The search asks which of 11 point defects in crystals that contain oxygen has a change in volume per atom of 1.7 %, within 0.3 %. The change in volume per atom is calculated with PBEsol in CP2K, one candidate at a time.

Earlier calculations supply the distance to the site's neighbours of the candidates, and the table below gathers these values.

| candidate | crystal structure | defect | mean distance to neighbours (Å) |
|---|---|---|---|
| Ga2O3 | R-3c | 12.5% Zr | 2.1242 |
| Sr2GeO4 | Ama2 | Ba-doped, cell of 28 atoms | 2.5741 |
| IrRu3O8 | P2/m | 12.5% N | 1.9159 |
| Ba3ZnN2O | P4/mmm | P-doped, cell of 28 atoms | 2.1231 |
| Sr2ZnCu2S2O2 | I4/mmm | 25% Cl | 2.9522 |
| NbFePb2O6 | Pmm2 | 16.7% N | 2.0352 |
| ZrHfO4 | P-4m2 | 25% Y | 2.2535 |
| Ba2ZrHfO6 | Fm-3m | 25% V | 2.0130 |
| SrRuO3 | Imma | 16.7% Cl | 2.3644 |
| HfTiO4 | Pmc2_1 | 6.25% N | 1.8855 |
| BaBiO3 | C2/m | 25% As | 1.9192 |

The choice of candidates followed a trend seen in earlier results for point defects in crystals that contain oxygen, where a larger distance to the site's neighbours mostly comes with a larger change in volume per atom.

The search begins with Ga2O3 with 12.5% Zr, and the calculation gives 6.7 %. The result is too high. A crystal with a smaller distance to the site's neighbours is chosen next, namely HfTiO4 with 6.25% N, with 1.8855 Å, and the calculation gives 1.5 %. This crystal is the one that was looked for, and the search stopped here.